This search looks for the biaxial strain in the (11-20) plane that brings the minimum direct gap of AlGaO3 (R3c) to 3.742 eV, to within 0.030 eV, using PBE+D3(BJ) in Quantum ESPRESSO. The crystal structures used here had previously been brought to equilibrium with PBEsol. Because runs can only be performed at -2, -1, 0, +1 and +2 %, the question comes down to choosing among these settings.

To begin with, a run at 0 % gives 4.072 eV. That is too high, but a single run does not reveal which way to go, so a second run follows at +2 %. It gives 3.746 eV. That is within the tolerance, so the search ends there, after two runs.